For TaCo3Ru3W (P4mm), the biaxial strain in the (001) plane is sought at which a volume per atom of 12.807 Å³ is obtained, with a tolerance of 0.020 Å³. All runs were carried out with r2SCAN in VASP. Runs can be carried out at -1.5, -0.75, 0, +0.75 and +1.5 % and at no other settings.

Starting at 0 %, the calculation yields 12.998 Å³. The last value was found to be too high. This points to the side of -1.5 %, because stretching a crystal usually gives it more volume, and a value of 12.812 Å³ was obtained with that setting. This result meets the target within the tolerance. The search was accordingly concluded, two runs having been made in all.